# Tuning the lattice parameter a of Zr3Hf3Al6C10 (P3m1) by pressure

Using PBE in GPAW, we search for the pressure at which Zr3Hf3Al6C10 (P3m1) has a lattice parameter a of 3.3323 Å, to within 0.0020 Å. Calculations are available only at 0, 2.5, 5 and 10 GPa.

Starting at 0 GPa, we obtain 3.3453 Å.
It is known that pressure usually shortens the lattice parameters. As the result was too high, the search moved to 2.5 GPa and obtained 3.3329 Å.
The result meets the target of 3.3323 Å within the tolerance, ending the search after two runs.